We seek the pressure that brings the lattice parameter c of Cd5SeS4 (R3m) to 49.92 Å. The tolerance is 0.07 Å. Calculations use Stillinger-Weber in LAMMPS. Calculations are available only at 0, 2, 4 and 6 GPa.

Run one uses 0 GPa and gives 50.94 Å.

Because pressure usually shortens the lattice parameters, a result that is too high points to 2 GPa. That setting gives 50.40 Å.

Drawing a straight line through the last two results points to about 3.8 GPa. At the nearest setting, 4 GPa, the result is 49.91 Å.

The tolerance is met, and the search ends here.

Below, the runs appear in the order in which they were carried out.

| pressure (GPa) | c (Å) |
|---|---|
| 0 | 50.94 |
| 2 | 50.40 |
| 4 | 49.91 |